We search 10 films that contain lithium for an electron affinity of 3.538 eV within 0.090 eV, running LDA in VASP for one candidate after another. For each candidate, the band gap is already known from previous calculations:

| candidate | crystal structure | film | band gap (eV) |
|---|---|---|---|
| Li2HfO3(100) | C2/m | 9.3 Å | 4.10 |
| LiBeAs(001) | P4/nmm | 18.2 Å | 1.02 |
| Li3ICl2(100) | I4/mmm | 7.8 Å | 3.11 |
| Li5Br2Cl3(11-20) | R-3m | 7.2 Å | 4.60 |
| Li3Sb(11-20) | P6_3/mmc | 9.1 Å | 0.67 |
| LiTaO3(11-20) | R3c | 7.6 Å | 3.05 |
| Li2LuCl5(100) | I4/m | 12.1 Å | 3.22 |
| KLiNb2O6(0001) | – | 9 Å, K at the surface | 3.23 |
| Li2ZrMoO6(11-20) | R-3 | 7.6 Å | 1.96 |
| Li2TaNbN4(010) | C2/m | 6.1 Å | 1.48 |

In earlier results for films that contain lithium, the electron affinity is mostly smaller where the band gap is larger. The search relies on this within these crystals. The search begins with LiBeAs(001), whose electron affinity is 2.373 eV. Since the value is too low, we choose Li3Sb(11-20), whose band gap is smaller at 0.67 eV. The result is 3.514 eV. It is the crystal that was looked for, found after two runs.